Among 11 crystals that contain zirconium, we look for one with an elastic constant C12 of 179 GPa, to within 7 GPa. Each candidate is calculated in turn with optB88-vdW, using SIESTA.

Earlier calculations give the mean nearest-neighbour distance of each candidate, as listed below.

| candidate | mean nearest-neighbour distance (Å) |
|---|---|
| ZrSeS (P3m1) | 2.62 |
| ZrS2 (P6_3mc) | 2.58 |
| ZrO2 (fluorite) | 2.22 |
| ZrTiN2 (P4/mmm) | 2.22 |
| Ba2ZrPbO6 (Fm-3m) | 2.29 |
| ZrN (rock salt) | 2.30 |
| ZrHfN2 (P4/mmm) | 2.29 |
| ZrS2 (fluorite) | 2.72 |
| ZrSe2 (fluorite) | 2.86 |
| ZrO2 (P4_2/nmc) | 2.09 |
| ZrO2 (P4_2/mnm) | 2.11 |

We are guided by earlier results for crystals that contain zirconium, in which those with a larger mean nearest-neighbour distance mostly show a lower elastic constant C12.

1. Our first choice is ZrN. The result is 103 GPa.
2. Since the value is too low, we pick a candidate with a smaller mean nearest-neighbour distance. That is ZrO2 (P4_2/nmc), at 2.09 Å, which yields 213 GPa.
3. Treating the last two results as lying on a straight line, we expect the target near a mean nearest-neighbour distance of 2.15 Å. We take ZrO2 (P4_2/mnm), whose mean nearest-neighbour distance of 2.11 Å is closest, and get 182 GPa.

The search is complete after three runs, since this crystal meets the requirement.